Calculations with r2SCAN in GPAW, made for one candidate at a time, are used to identify which of 8 crystals that contain tungsten has a formation energy of -0.46 eV/atom, within 0.06 eV/atom.

The table below gives the mean atomic mass of each candidate, which is available in advance.

```
candidate  structure  mean atomic mass (u)
W2MoC3            Cm                    83
Nb5W3           Cmm2                   127
Mg4WSiO8        P3m1                    31
RuWO4           Cmmm                    58
CoW4P         P4/mcc                   138
W3Mo5N8           Cm                    71
Ta2W2Mo           Cm                   165
NbAlWC        P6_3mc                    79
```

Guided by earlier results for crystals that contain tungsten, in which a higher mean atomic mass mostly came with a higher formation energy, the search picks its candidates accordingly. The first candidate is RuWO4, with a calculated formation energy of -1.69 eV/atom. The value is below the target. Moving to a higher mean atomic mass, the search turns to Nb5W3 (127 u), which gives -0.02 eV/atom. The value is above the target. Moving to a lower mean atomic mass, the search turns to W2MoC3 (83 u), which gives -0.23 eV/atom. Since the result exceeds the target, the next candidate is W3Mo5N8, with a lower mean atomic mass of 71 u. Its result is -0.43 eV/atom. With this value inside the tolerance, the search is complete after four runs.